The question was at which share of Br replaced by Cl the formation energy of Sc2PBr3 (P4/mmm) reached -1.63 eV/atom, within 0.01 eV/atom. It was answered with PBE calculations in GPAW 26.7.0. Runs were available for 0, 33.3, 66.7 and 100 %, and only for these.

The search began at 66.7 %, which gave -1.51 eV/atom. Since the result was too high and a single run gave no direction, a second run followed at 33.3 %. The result was -1.42 eV/atom. The direction of the last step was wrong. A run at 100 %, on the other side, gave -1.63 eV/atom. With this the target of -1.63 eV/atom was met within the tolerance, and the search stopped.